# Searching crystals of four elements for a given maximum zone-centre phonon frequency without LO shift

Question: which of 10 crystals of four elements has a maximum zone-centre phonon frequency without LO shift of 363.2 cm⁻¹, within 20.0 cm⁻¹? We calculate the maximum zone-centre phonon frequency without LO shift with PET-OMat-S in UPET 0.3.1, one candidate at a time. The table lists the mean nearest-neighbour distance of every candidate, taken from earlier calculations.

```
candidate            mean nearest-neighbour distance (Å)
Ni4Sn2BiSb (I4/mmm)                                2.613
ZnCoSiO4 (Imma)                                    1.870
Ga3BiSbP (P3m1)                                    2.561
PrVSO2 (P4/mmm)                                    2.249
CuAgAu2Sn2 (Cmcm)                                  2.750
Al2In4Sb3As3 (P3m1)                                2.665
Ba2AgAuP2 (P-6m2)                                  2.877
Mn3Co3AsP2 (P-62m)                                 2.303
SrPdS2O (Cmcm)                                     2.221
CdOs4PbB4 (Cmmm)                                   2.214
```

In earlier results for crystals of four elements, mean nearest-neighbour distance and maximum zone-centre phonon frequency without LO shift mostly move in opposite directions: a larger mean nearest-neighbour distance, a lower maximum zone-centre phonon frequency without LO shift. That tells us where to look. Starting with Ba2AgAuP2, we get a maximum zone-centre phonon frequency without LO shift of 202.8 cm⁻¹. Below target. Next is Ni4Sn2BiSb, with a smaller mean nearest-neighbour distance of 2.613 Å. Result: 203.0 cm⁻¹. The result is below the target, so we move to a smaller mean nearest-neighbour distance. Mn3Co3AsP2 has 2.303 Å and gives 400.5 cm⁻¹. Too high, so we go to a larger mean nearest-neighbour distance: Ga3BiSbP (2.561 Å), which gives 314.4 cm⁻¹. After four runs, the search ends without a match. The rule behind the search, together with the results, puts the mean nearest-neighbour distance of the wanted crystal between 2.303 Å and 2.561 Å, and no candidate we have not yet tried lies in that interval. The nearest result was for Mn3Co3AsP2, with 400.5 cm⁻¹.